At what strain along [001] under uniaxial stress does the uniaxial stress of AgGaS2 (I-42d) reach 0.201 GPa, within 0.040 GPa? Calculations with PET-MAD-S 1.6 in UPET answer the question. The calculations could be run only at -1.5, -0.75, +0.75 and +1.5 %.

We start at -1.5 %. The result is -0.443 GPa. The result is too low. Basic physics says that more stretching needs more tensile stress. This makes +0.75 % the sensible next setting. It returns 0.202 GPa. The value falls within the tolerance. With two runs, the search is complete.